**Finding the strain along [100] under uniaxial stress that gives BaSrGa8 (C2/m) a chosen uniaxial stress**

For BaSrGa8 (C2/m), the question is at which strain along [100] under uniaxial stress the uniaxial stress reaches −1.64 GPa, within 0.20 GPa. Calculations with PET-MAD-S 1.6 in UPET answer it one run at a time. The calculations can only be carried out at a fixed set of settings, namely -2, -1, +1 and +2 %.

At +1 %, the starting point, the result is 0.79 GPa. With the current result too high, physics offers a clear hint: more stretching needs more tensile stress. Following that hint, the search moves to −2 %, which gives −1.78 GPa. The target of −1.64 GPa has now been reached closely enough, and the search finishes after two runs.